### Screening crystals with the Heusler structure by density

Here is the search for a density of 7.67 g/cm³, within 0.20 g/cm³, among 10 crystals with the Heusler structure. The density was calculated for one candidate at a time, with PET-OMAD-S in UPET. The table below lists each candidate together with its mean atomic mass, known beforehand.

| candidate | mean atomic mass (u) |
|---|---|
| TiGaAu2 | 127.9 |
| LiTiPt2 | 111.2 |
| TaGaNi2 | 92.0 |
| TiRu2Sn | 92.2 |
| ZrInCu2 | 83.3 |
| MgScAg2 | 71.3 |
| TiInCu2 | 72.4 |
| HfInCu2 | 105.1 |
| TiTaMo2 | 105.2 |
| ScInCu2 | 71.7 |

For crystals with the Heusler structure, previous results suggest that where the mean atomic mass is higher, the density is mostly higher too. I let that guide the search. For TiInCu2, the first candidate, the density came out as 8.22 g/cm³. Too high, so I moved to a crystal with a lower mean atomic mass, namely MgScAg2 (71.3 u), which gave 6.43 g/cm³. The value falls short, which calls for a higher mean atomic mass. ScInCu2, with 71.7 u, gave 7.56 g/cm³. So this is the crystal in question, and the search ended after three runs.